The question for Ga3AlN4 (P3m1) is this: at which biaxial strain in the (0001) plane does its band gap come to 2.27 eV, within 0.02 eV? Calculations with PBE+D4 in CP2K will tell us. Before these calculations were made, the crystal structures had been relaxed with a different method, PBEsol. We should keep in mind that runs are possible only at 0, +1, +2 and +3 %.

At 0 %, the first calculation gives a value of 2.32 eV. A value that is too high at an end of the range tells us which way to go, since settings exist on one side only. The next step is +1 %, and this run gives 2.27 eV. The result therefore lies close enough to the target of 2.27 eV, and we stop after two runs.